Search among crystals of space group P-3m1 for a target maximum zone-centre phonon frequency without LO shift

Calculations with HSE06 in the unnamed code are made for one candidate after another, to find which of 10 crystals of space group P-3m1 has a maximum zone-centre phonon frequency without LO shift of 666.75 cm⁻¹ within 10.00 cm⁻¹. Values of volume per atom from prior calculations are available for all candidates:

| candidate | volume per atom (Å³) |
|---|---|
| AlGa2Co2 | 13.20 |
| TiAlWC | 13.32 |
| Al3Ni2 | 13.50 |
| Nb2VC3 | 10.27 |
| Al3Rh2 | 15.16 |
| Al3Cu2 | 14.79 |
| Y2O3 | 13.45 |
| In3Cu2 | 19.69 |
| Al3Ni2Ru | 12.25 |
| Zr3C2 | 15.54 |

Earlier results for crystals of space group P-3m1 show that those with a larger volume per atom mostly have a lower maximum zone-centre phonon frequency without LO shift. This guides the choice of candidates. For the first candidate, Al3Ni2, the maximum zone-centre phonon frequency without LO shift is found to be 374.50 cm⁻¹. This is too low, so a crystal with a smaller volume per atom is taken next: Nb2VC3, whose volume per atom is 10.27 Å³. It gives 659.88 cm⁻¹. This lies within the tolerance of the target, and the crystal is the one looked for. The search ends after two runs.